One of 11 crystals that contain titanium is wanted with a transverse speed of sound of 2.171 km/s, within 0.100 km/s. Candidates are calculated one at a time with PBE, using the unnamed plane-wave code.

For every candidate, the mean atomic mass is known in advance and given in the following table.

| candidate | structure | mean atomic mass (u) |
|---|---|---|
| Ti3GeO8 | P2/m | 28.69 |
| HfTiSiGe | Pmma | 81.77 |
| TiSiO4 | F-43m | 23.32 |
| Ti2GeO6 | C2 | 29.37 |
| ZrTiPb2O6 | I4mm | 64.95 |
| PbTiO3 | cubic perovskite | 60.61 |
| TiO2 | P2_1/c | 26.62 |
| KScTi2O6 | Fm-3m | 27.58 |
| CaTiSO2 | P3m1 | 30.40 |
| CaLaTi2O6 | Fm-3m | 37.07 |
| ZrTi2Pb3O9 | P4mm | 63.50 |

The choice is guided by a trend seen in earlier results for crystals that contain titanium: those with a higher mean atomic mass mostly have a lower transverse speed of sound.

First in line is CaTiSO2, with a calculated transverse speed of sound of 3.501 km/s. That is too high, so the next candidate should have a higher mean atomic mass: ZrTi2Pb3O9, with 63.50 u. It gives 2.077 km/s. With that, the target of 2.171 km/s is met within the tolerance, and the search has found its crystal after two runs.